## Finding the biaxial strain in the (0001) plane that gives PtSn (NiAs type) a chosen mean nearest-neighbour distance

Here we search for the biaxial strain in the (0001) plane that brings the mean nearest-neighbour distance of PtSn (NiAs type) to 2.744 Å, to within 0.002 Å. Each trial is a calculation with optB88-vdW in VASP 6.6.1. Only -3.6, -2.4, -1.2 and 0 % are available as settings for the runs, and any answer must be chosen from among them.

The first run is made at 0 % and gives a value of 2.773 Å. Because the current value is too high, we need to push it the other way. Here a basic physical fact helps: stretching a crystal usually moves its atoms apart. Following it, we choose -1.2 % and obtain 2.761 Å.

From a linear estimate based on the latest two runs, the target should be reached at about -2.9 %. We choose -2.4 % as the nearest setting and obtain 2.743 Å. The result lies within the tolerance, which means the search is finished. Reaching 2.744 Å took three runs.

The following table sums up each run discussed so far, starting with the earliest.

| strain (%) | mean nearest-neighbour distance (Å) |
|---|---|
| 0 | 2.773 |
| -1.2 | 2.761 |
| -2.4 | 2.743 |